**Finding the pressure that gives Li2AuSn (F-43m) a target mean nearest-neighbour distance**

This workflow looks for the pressure that brings the mean nearest-neighbour distance of Li2AuSn (F-43m) to 2.7168 Å, with a tolerance of 0.0080 Å. The calculations use PBEsol in VASP. No run can be made at settings other than 0, 4, 8 and 16 GPa.

Starting at 0 GPa, the calculation returns 2.7871 Å.

A result that is too high can be corrected with a known relation, namely that pressure usually brings the atoms closer together. Following it, the search continues at 8 GPa, which gives 2.6998 Å.

With the target between the values found at 0 GPa and 8 GPa, the search continues at 4 GPa, in between. The result is 2.7382 Å.

No available setting meets the tolerance. The neighbouring settings 4 GPa and 8 GPa give results on either side of 2.7168 Å, and of the two, 8 GPa comes closest with 2.6998 Å. Interpolating linearly between them places the target near 6.2 GPa.